**Searching crystals that contain barium for a wanted formation energy**

I want to find which of 10 crystals that contain barium has a formation energy of −0.63 eV/atom, within 0.10 eV/atom. I calculate the formation energy one candidate at a time with LDA in VASP.

For reference, here is the volume per atom of every candidate from earlier calculations.

| candidate | structure | volume per atom (Å³) |
|---|---|---|
| BaHf2PbO6 | I4mm | 13.852 |
| Ba2ScNbO6 | P4/mmm | 13.597 |
| Ba2AgSbO6 | I4/m | 13.937 |
| BaSrNb2O6 | P4/mmm | 13.003 |
| Ba2SbPSe6 | Fm-3m | 26.431 |
| Ba2CuBrO2 | R-3m | 24.908 |
| BaLi5 | P6/mmm | 26.639 |
| BaSrHfSnO6 | P4mm | 13.524 |
| BaGe | P6_3/mmc | 44.409 |
| BaS | P6_3/mmc | 37.331 |

For crystals that contain barium, earlier results suggest that the formation energy is mostly higher when the volume per atom is larger. I pick the next candidate with this in mind.

The first run, on BaLi5, gives 0.03 eV/atom.

The result is too high. Next is Ba2CuBrO2, whose volume per atom is smaller at 24.908 Å³, and it gives −2.27 eV/atom.

To bring the value up I go to a larger volume per atom: Ba2SbPSe6 at 26.431 Å³ gives −0.79 eV/atom.

After three runs, I have not found a suitable crystal. The results and the search rule place the wanted volume per atom between 26.431 Å³ and 26.639 Å³, and no remaining candidate lies there. Ba2SbPSe6 came closest, with −0.79 eV/atom.